Setting the maximum zone-centre phonon frequency without LO shift of ThAl2 (P6/mmm) by strain along [0001] under uniaxial stress

The maximum zone-centre phonon frequency without LO shift of ThAl2 (P6/mmm) depends on the strain along [0001] under uniaxial stress. Target: 406.5 cm⁻¹, tolerance 0.6 cm⁻¹. Each run is an r2SCAN calculation in VASP. Runs are possible at -1.2, 0, +1.2 and +2.4 % only.

We begin at 0 % and get 399.5 cm⁻¹. The value is below target. To find the direction, we run at -1.2 %. Result: 395.1 cm⁻¹. A straight line through the last two runs reaches the target at about +1.9 %. The nearest available setting is +2.4 %. It gives 406.3 cm⁻¹. That meets the target of 406.5 cm⁻¹ within the tolerance. No further runs are needed.